Here we're looking for the volume per atom that gives Au (fcc) a pressure of 12.4 GPa, within 0.8 GPa. The calculations are done with HSE06 in VASP. We can only run it at 15.844, 16.181, 16.518, 16.855 and 17.024 Å³, so those are the settings to pick from.

The first run, at 17.024 Å³, gives 6.2 GPa. The value so far is too low, and we know that a smaller volume means a higher pressure. That points us to 16.518 Å³, which gives 12.5 GPa. This is close enough to 12.4 GPa, within the tolerance, so the search is done after two runs.